Among 11 crystals that contain nitrogen, we look for one with a mean nearest-neighbour distance of 2.0271 Å ± 0.0100 Å. Candidates are calculated one by one with PET-MAD-S 1.6 in UPET. The mean atomic mass of each candidate is already known:

```
candidate,structure,mean atomic mass (u)
Sc2Al2InN5,R-3m,32.9
Li2CuN,P3m1,22.9
H4NF,P6_3mc,6.2
HfTa2CN2,P3m1,96.7
V3WN4,P-3m1,49.1
CaGaN,P4/nmm,41.3
HfNbN2,C2/m,74.9
HfTi2CN2,P3m1,52.4
HfTi3N4,P-6m2,47.3
YSc3Al2N6,Pm,30.1
GaAlN2,Cm,31.2
```

Earlier calculations on crystals that contain nitrogen show mean atomic masses and mean nearest-neighbour distances rising mostly together: a higher mean atomic mass tends to come with a larger mean nearest-neighbour distance. The search relies on this.

The search starts with V3WN4, which yields 2.0774 Å. The value is too high. Moving to a lower mean atomic mass, we take CaGaN, whose mean atomic mass is 41.3 u, and obtain 2.0307 Å. The result meets the target, so this crystal ends the search.